We search 13 crystals of space group Cmmm for a formation energy of −3.39 eV/atom within 0.10 eV/atom, computing one candidate at a time with WC in SIESTA. We start from known values. The next table gives the mean nearest-neighbour distance of each candidate from earlier work.

```
candidate	mean nearest-neighbour distance (Å)
Na2YTe2F	2.713
ZrNb7N8	2.188
LaTaO4	2.050
Au7Pd	2.850
TiNb7N8	2.165
YTaO4	2.021
Ti2VWO8	1.936
Ti3VO8	1.928
Mn3Zn4Ag	2.612
Cd2PbS3	2.630
Mn3Zn4Au	2.621
HfNb7N8	2.186
W2MoS9	2.320
```

Earlier results for crystals of space group Cmmm show that a larger mean nearest-neighbour distance mostly goes with a higher formation energy. We use this to choose the next candidate. You start with Au7Pd, which gives −0.03 eV/atom. The value is too high. Next is YTaO4, whose mean nearest-neighbour distance of 2.021 Å is smaller, and the result is −3.36 eV/atom. That matches the target of −3.39 eV/atom, and the search ends after two runs.